Among 14 crystals of space group P6/mmm, one is sought whose density lies within 0.50 g/cm³ of 12.07 g/cm³. Candidates are calculated one after the other, using PBE in VASP 6.6.1.

Known values of mean atomic mass for the candidates:

```
candidate   mean atomic mass (u)
RbAu5                      178.4
ScZn3C2                     44.2
PrCu3C2                     59.3
NaHg2                      141.4
LiZnC12                     15.5
SrGdCu10                    73.4
LaOs3Pb2                   187.3
BaZrIr6Si4                 124.5
ZrRu3B2                     69.3
LuYIr6C4                   122.1
TaC2                        68.3
AgBi2                      175.3
AlB2                        16.2
ErZn5                       82.4
```

Within crystals of space group P6/mmm, the density is mostly higher where the mean atomic mass is higher. Earlier results show this trend. It guides which candidate comes next.

The search starts with AlB2. The result is 3.13 g/cm³. This is too low. A crystal with a higher mean atomic mass is next: BaZrIr6Si4, with 124.5 u. It gives 12.28 g/cm³. The search ends with this crystal, after two runs. Its result is within the tolerance.